The question addressed here is at which pressure the band gap of YAlInN3 (Imm2) comes to 1.461 eV within 0.020 eV. Calculations with optB88-vdW in SIESTA 5.4.2 provide the answer. Before these calculations, the structures had been relaxed using r2SCAN. Runs can be carried out at 0, 4, 8 and 16 GPa, and at no other setting.

Starting at 0 GPa, the calculation returns 1.353 eV.

The value from the first run, made at the end of the available range, is too low. The search accordingly moves to the settings that remain on one side, beginning with 4 GPa, which gives 1.474 eV.

The result therefore matches the target of 1.461 eV within the tolerance, and no further runs are needed.

Interpolation between the runs places a value of exactly 1.461 eV at about 3.57 GPa.